Strain along [001] under uniaxial stress as a control on the mean nearest-neighbour distance of Ti4Si7Ge (C2)

The task: find the strain along [001] under uniaxial stress at which Ti4Si7Ge (C2) has a mean nearest-neighbour distance of 2.5733 Å, within 0.0050 Å. We calculate with PBEsol in Quantum ESPRESSO. We restrict the search to -3, -1.5, 0, +1.5 and +3 %, since these are the only settings at which a run is possible.

Our first setting is 0 %. It gives 2.5237 Å. So far the result is too low. We know that stretching a crystal usually moves its atoms apart. This points us to +1.5 %, and the run there gives 2.5471 Å. A linear estimate from the last two runs points to about +3.2 %. We run at +3 %, the closest setting we have, and get 2.5708 Å. This is within the tolerance, so the search stops here.

We now collect the runs above in one table, keeping the order in which they ran.

| strain (%) | mean nearest-neighbour distance (Å) |
|---|---|
| 0 | 2.5237 |
| 1.5 | 2.5471 |
| 3 | 2.5708 |